Which of 9 crystals that contain indium has a maximum zone-centre phonon frequency without LO shift of 457.22 cm⁻¹, within 20.00 cm⁻¹? We calculate the maximum zone-centre phonon frequency without LO shift one candidate at a time with MACE-MPA-0 in MACE.

For each candidate, the volume per atom is already known from earlier calculations:

| candidate | structure | volume per atom (Å³) |
|---|---|---|
| Ga2In5As7 | R3m | 28.109 |
| InAu7O4 | C2/m | 18.915 |
| InCuAgPd | F-43m | 16.614 |
| ZnInAuO4 | R3m | 13.572 |
| In3CuAg2Au9 | P3m1 | 21.019 |
| InAg6Sn | P4/mmm | 19.271 |
| InCu3S3 | R-3 | 18.135 |
| GaInAs2 | R3m | 26.828 |
| RbInPdO3 | Imm2 | 14.912 |

The search relies on earlier results for crystals that contain indium, in which a larger volume per atom mostly comes with a lower maximum zone-centre phonon frequency without LO shift.

1. First we calculate InAg6Sn and obtain 126.50 cm⁻¹.
2. We are below the target and move to a smaller volume per atom: ZnInAuO4, at 13.572 Å³, yields 569.33 cm⁻¹.
3. By linear estimate from the last two results, the target lies near a volume per atom of 15.015 Å³. The closest remaining candidate, RbInPdO3 at 14.912 Å³, gives 568.19 cm⁻¹.
4. The result is too high, so we move to a crystal with a larger volume per atom: InAu7O4, with 18.915 Å³. It gives 499.14 cm⁻¹.

After four runs, the search stops here. The results point to a volume per atom between 18.915 Å³ and 19.271 Å³ for the wanted crystal, yet no untried candidate lies in that interval. The nearest value comes from InAu7O4, with 499.14 cm⁻¹.